### Selecting from crystals that contain gallium by minimum direct gap

We look for a crystal among 11 crystals that contain gallium whose minimum direct gap is 2.534 eV, to within 0.090 eV. Each candidate is calculated in turn with LDA, using Quantum ESPRESSO. The geometries were taken from an earlier relaxation with PBEsol.

For all candidates, the mean atomic mass is known in advance. The values are as follows.

| candidate | structure | mean atomic mass (u) |
|---|---|---|
| Al2GaSb3 | P3m1 | 81.5 |
| GaInN2 | Cm | 53.1 |
| K2NaGaCl6 | Fm-3m | 38.4 |
| AlGa2Sb3 | Imm2 | 88.6 |
| GaInO3 | R3c | 46.5 |
| AlGaInP3 | P3m1 | 50.7 |
| Ga4AsP3 | P-4m2 | 55.8 |
| Al4Ga4SbAs7 | Pm | 64.6 |
| Al2GaInN4 | I-42m | 36.8 |
| GaN | zinc blende | 41.9 |
| Al2GaBN4 | I-42m | 23.8 |

In earlier results for crystals that contain gallium, crystals with a higher mean atomic mass were mostly found to have a smaller minimum direct gap. This is taken into account when selecting the next candidate.

Starting with AlGa2Sb3, we obtain a minimum direct gap of 0.284 eV.

That is below the target, so we choose GaInO3, whose mean atomic mass of 46.5 u is lower. It gives 1.741 eV.

The result lies below the target. We therefore move to a lower mean atomic mass and calculate Al2GaInN4 (36.8 u), which yields 1.915 eV.

This is too low, so a crystal with a lower mean atomic mass is next: Al2GaBN4, whose mean atomic mass is 23.8 u. It gives 3.010 eV.

According to the search rule and the results of the four runs made so far, the wanted mean atomic mass lies between 23.8 u and 36.8 u. None of the crystals not yet tried lies in that range. The search therefore ends without a match, the closest result being that of Al2GaBN4 at 3.010 eV.